Goal: find among 13 crystals that contain neodymium one with a formation energy of -0.515 eV/atom within 0.100 eV/atom. Candidates are calculated one after another using PBEsol in VASP. Earlier calculations give the volume per atom for every candidate. These values are listed here.

| candidate | structure | volume per atom (Å³) |
|---|---|---|
| NdAu2Sn2 | I4/mmm | 23.798 |
| CaNdMg4 | F-43m | 27.353 |
| Na2LaNdO4 | I-4m2 | 15.454 |
| NdGaO3 | cubic perovskite | 11.201 |
| NdCrO3 | cubic perovskite | 10.882 |
| NdIrGe3 | I4mm | 19.134 |
| Nd2TeS2 | P-3m1 | 26.770 |
| NdAuSO | P4/nmm | 16.916 |
| NdCuO3 | cubic perovskite | 10.735 |
| Li3Nd2Ag | R-3m | 22.106 |
| NdRh2Si2 | I4/mmm | 16.605 |
| NdB6 | Pm-3m | 9.887 |
| LaNdAg2O4 | I-4m2 | 15.667 |

Among crystals that contain neodymium, a larger volume per atom mostly goes with a higher formation energy. This is known from earlier results. The search uses it to pick candidates.

1. First: NdCrO3. Result: -2.749 eV/atom.
2. The value is too low, so the search moves to a larger volume per atom. NdAu2Sn2 has 23.798 Å³, and its result is -0.534 eV/atom.

This is the crystal that was looked for. The search ends here.